Searching crystals of space group R-3m for a crystal with a given maximum zone-centre phonon frequency without LO shift

Among 10 crystals of space group R-3m, the search looks for one with a maximum zone-centre phonon frequency without LO shift of 610 cm⁻¹, within 10 cm⁻¹. Each candidate is calculated separately with HSE06 in the unnamed plane-wave code.

For each candidate, the volume per atom is already known from earlier calculations:

| candidate | volume per atom (Å³) |
|---|---|
| NiCuO2 | 10.6 |
| ScVN2 | 9.6 |
| LuSiO | 16.4 |
| HfZn3Ga3 | 18.2 |
| PdIrO2 | 12.4 |
| GaCuO2 | 11.0 |
| PdRuO2 | 11.3 |
| CdCN2 | 13.3 |
| V2GaC | 11.7 |
| Ta2Al3Co | 14.5 |

Among crystals of space group R-3m, a larger volume per atom mostly goes with a lower maximum zone-centre phonon frequency without LO shift, according to earlier results. This guides the choice of candidates.

1. The first candidate is LuSiO, with a maximum zone-centre phonon frequency without LO shift of 475 cm⁻¹.
2. Too low. The next candidate, Ta2Al3Co, has a smaller volume per atom of 14.5 Å³ and gives 550 cm⁻¹.
3. A straight line through the last two results puts the target at a volume per atom of about 13.0 Å³. Of the remaining candidates, CdCN2 comes nearest, at 13.3 Å³, and gives 2056 cm⁻¹.

Result of the search: no match. Over three runs, the computed values together with the search rule have placed the expected volume per atom between 13.3 Å³ and 14.5 Å³, and no untried candidate is in that range. The closest value obtained is 550 cm⁻¹ for Ta2Al3Co.